# Finding the biaxial strain in the (001) plane that gives Sc3Al3Ga2P8 (Cmm2) the wanted minimum direct gap

Using HSE06 in VASP 6.6.1, I search for the biaxial strain in the (001) plane at which the minimum direct gap of Sc3Al3Ga2P8 (Cmm2) equals 1.663 eV, within 0.010 eV. For the structures themselves I relied on a prior relaxation with r2SCAN. For this question, I am limited to -1.6, -0.8, 0, +0.8 and +1.6 %.

The first run, at +0.8 %, gives 1.758 eV. That is too high, and a single run does not tell me which way to go, so I make a second run at +1.6 %. It gives 1.800 eV. From the last two runs, a straight line suggests about −1.01 %. I take −0.8 %, the nearest available setting, which gives 1.659 eV. That meets the tolerance, and the search is complete.